We want to find the biaxial strain in the (10-10) plane at which Mg6SeS5 (P3m1) has a volume per atom of 24.223 Å³, give or take 0.050 Å³. To find it, we run SevenNet-0 in SevenNet. The set of possible runs is limited to -2, -1, 0, +1 and +2 %.

So first we try −2 %. That gives 23.217 Å³. The current value is too low. It is known that stretching a crystal usually gives it more volume. Following that, the next setting is −1 %, with a result of 23.465 Å³.

A straight line through the last two results hits the target at roughly +2.1 %. The nearest setting to that is +2 %, which gives 24.247 Å³. That meets the target of 24.223 Å³ within the tolerance. The search took three runs in total.